### A work function target and a screen of films with (100) faces that contain silicon

Which of these 9 films with (100) faces that contain silicon has a work function of 5.02 eV, give or take 0.06 eV? One candidate at a time, PBEsol calculations in the unnamed code answer that. Based on earlier calculations, the candidates have the following mean nearest-neighbour distance:

```
candidate	crystal structure	film	mean nearest-neighbour distance (Å)
ThRhSi3(100)	I4mm	8.5 Å	2.492
YMnSi(100)	P4/nmm	5.8 Å	2.520
FeMoSi2(100)	P2_1	9.3 Å	2.343
CeCo2Si2(100)	I4/mmm	7.8 Å	2.349
ZrHf3Ta2Si4(100)	–	14 Å, Zr at the surface	2.565
CoNiIrSi6(100)	Imm2	7.6 Å	2.316
Th5Fe4Pd6Si10(100)	–	10 Å, Fe at the surface	2.442
CoPtSi2(100)	Pmn2_1	10.3 Å	2.275
Hf2Si(100)	I4/mcm	9.8 Å	2.678
```

The choice is guided by a trend seen in earlier results for films with (100) faces that contain silicon: a larger mean nearest-neighbour distance mostly goes with a smaller work function.

I began with ZrHf3Ta2Si4(100) and got a work function of 3.80 eV.

Too low. Moving to a smaller mean nearest-neighbour distance, the next candidate is CoNiIrSi6(100) at 2.316 Å, giving 5.02 eV.

This crystal matches 5.02 eV within tolerance, which ends the search.